Task: find, among 12 crystals of space group Pmm2, a crystal whose maximum zone-centre phonon frequency without LO shift is 172.5 cm⁻¹ (tolerance 20.0 cm⁻¹). Method: SevenNet-0, program: SevenNet 0.13.0, one candidate per run.

The mean atomic mass is already known for each candidate and is listed below.

```
candidate    mean atomic mass (u)
HfTiMo2N4                      59
KZr2BiO6                       53
CoRu11                         98
Al6CoNi3Rh2                    50
TiTaCo2                        87
CaSe3                          69
AgPtMo2                       124
Si5Ge3                         45
TiSnSeO2                       56
TiNbCo2                        65
BaSrZr2O6                      50
TiVCo2                         54
```

For crystals of space group Pmm2, earlier results indicate that the maximum zone-centre phonon frequency without LO shift is mostly lower where the mean atomic mass is higher. The choice of candidates follows this trend. For BaSrZr2O6, the first candidate, the calculated maximum zone-centre phonon frequency without LO shift is 733.8 cm⁻¹. Since the value exceeds the target, we move to a higher mean atomic mass and take CoRu11, whose mean atomic mass is 98 u. The result is 248.9 cm⁻¹. To lower the result, AgPtMo2 is taken next, with a higher mean atomic mass of 124 u. It gives 181.4 cm⁻¹. This is the crystal that was looked for. The search took three runs.